Among 11 films that contain iodine, which one has a band gap equal to 0.803 eV, to within 0.100 eV? We answer this by calculating the band gap of candidates in turn, using PBEsol in Quantum ESPRESSO.

The following table lists the mean nearest-neighbour distance of the candidates, as found in earlier calculations.

```
candidate        crystal structure                     film  mean nearest-neighbour distance (Å)
Cs2IF(100)                  P4/mbm                   13.1 Å                                3.045
Cs2KI3(001)                      –  10 Å, Cs at the surface                                3.502
KI(001)                          –   10 Å, K at the surface                                3.474
CsI(001)                 rock salt                   11.5 Å                                3.789
Cu2HgI4(101)                 I-42m                   16.2 Å                                2.573
BaSrI2F2(11-20)               R-3m                    4.3 Å                                2.801
PtI2(010)                   P2_1/c                    8.5 Å                                2.587
Mg2AsI(11-20)                 P3m1                    8.2 Å                                2.642
Y3Si2I(11-20)                P-3m1                    4.1 Å                                2.740
CaHgI2F2(11-20)               R-3m                    5.9 Å                                2.404
Rb2KI3(001)                      –  10 Å, Rb at the surface                                3.496
```

Earlier results for films that contain iodine show that those with a larger mean nearest-neighbour distance mostly have a larger band gap. We use this to guide the choice.

The search opens with Mg2AsI(11-20), which gives 1.218 eV. The result is above the target. The next candidate should have a smaller mean nearest-neighbour distance, and Cu2HgI4(101), at 2.573 Å, gives 0.863 eV. So this is the crystal we were seeking, and no further candidates need be examined.